Target: a minimum direct gap of 1.0 eV, within 0.1 eV, from a pool of 11 crystals that contain cadmium. Each run covers one candidate, using revPBE in SIESTA. Known values of the mean nearest-neighbour distance, taken from earlier calculations, are given for all candidates in the table.

| candidate | structure | mean nearest-neighbour distance (Å) |
|---|---|---|
| MgCdSeS | Pmm2 | 2.57 |
| HfCdSi2O7 | C2 | 1.74 |
| CdF2 | P4_2/mnm | 2.29 |
| MgCd3Se4 | P3m1 | 2.69 |
| CdSi2GeO7 | C2 | 1.73 |
| CdPbSe2 | R-3m | 2.98 |
| Mg2ZnCdSe4 | Pm | 2.58 |
| CdSnF6 | R-3 | 2.07 |
| CdSi2SnO7 | C2 | 1.75 |
| MgCd3Te4 | P3m1 | 2.89 |
| Cd4TeSeS2 | Cm | 2.63 |

Earlier results for crystals that contain cadmium show that those with a larger mean nearest-neighbour distance mostly have a smaller minimum direct gap. This guides the choice of candidates.

A first run on CdPbSe2 yields 0.8 eV.

With the result too low, we turn to MgCd3Te4, which has a smaller mean nearest-neighbour distance (2.89 Å). Result: 0.9 eV.

Here the search ends, since this is the crystal that was looked for.